Determination of the strain along [111] under uniaxial stress at which Mo (bcc) attains a prescribed density

For Mo (bcc), the strain along [111] under uniaxial stress is sought at which the density amounts to 10.35 g/cm³, with a tolerance of 0.01 g/cm³. Calculations with PET-OMAD-S in UPET 0.3.1 serve to find it. The settings open to calculation are restricted to -1.2, 0, +1.2 and +2.4 %.

The first run, at -1.2 %, gives 10.43 g/cm³. Because the current result is too high and stretching a crystal usually lowers its density, the search proceeds to 0 %. The value found there is 10.39 g/cm³. A linear estimate from the last two runs places the target at about +1.2 %. The run is therefore made at +1.2 %, the nearest available setting, and yields 10.36 g/cm³. This is within the tolerance, and the search ends.